### Screening crystals that contain silicon for a specified volume per atom

The search covers 12 crystals that contain silicon, of which one with a volume per atom of 12.5 Å³, to within 0.4 Å³, is required. Each candidate is calculated individually with r2SCAN in the unnamed code.

The following table lists the candidates together with their known mean atomic mass.

```
candidate           mean atomic mass (u)
FeCoSi4 (Imma)                      37.9
SiSnS (P4/nmm)                      59.6
YNbBe2Si2 (P-3m1)                   42.7
CdCu2SiS4 (Ama2)                    49.5
Al2SiGeO7 (Cm)                      24.2
ZrSiO4 (Cmmm)                       30.6
ZnCu2SiS4 (Pmn2_1)                  43.6
Ti4Ni3PdSi4 (Pm)                    48.9
Zr2SiC (Pmc2_1)                     55.6
TiSi3O8 (Cmmm)                      21.7
Zr2SiN3 (P-3m1)                     42.1
Si4Ge3SnC2 (Cm)                     47.3
```

Among crystals that contain silicon, a higher mean atomic mass has in earlier results mostly gone together with a larger volume per atom. The search draws on this tendency. The first calculation, for ZrSiO4, gives a volume per atom of 10.3 Å³. This result is too low, so a crystal with a higher mean atomic mass is taken next: FeCoSi4, with a mean atomic mass of 37.9 u. It gives 12.6 Å³. The calculation for FeCoSi4 gives 12.6 Å³, which meets the target after two runs.